We look for the biaxial strain in the (0001) plane at which B (R-3m) has a band gap of 0.77 eV, within 0.03 eV, using PBEsol in GPAW. We can run the calculations at -3, -2, -1 and 0 %, and at no other settings.

At 0 %, the first result is 1.32 eV.

Starting from an extreme setting gave a value that is too high. That leaves settings on one side only, and the next run, with -2 %, gives 0.96 eV.

A straight line through the last two runs reaches the target at about -3.1 %. The nearest available setting is -3 %, which gives 0.78 eV.

The result lies within the tolerance, and the search is done after three runs.